For Ba2ZnBi2 (Ibam), the share of Bi replaced by Sb is sought at which the formation energy equals −0.86 eV/atom, with a tolerance of 0.01 eV/atom. The values are obtained from calculations with PBE in Quantum ESPRESSO 7.5. For this purpose, computations are limited to the values 0, 25, 50, 75 and 100 %.

The starting point is 100 %, which gives −0.89 eV/atom. The search began at the edge of the range of settings, where the computed value proved too low. All remaining candidates lie on a single side, and among them 75 % is examined next, with a result of −0.86 eV/atom. The target is thereby reached within the tolerance, and the search closes after two runs.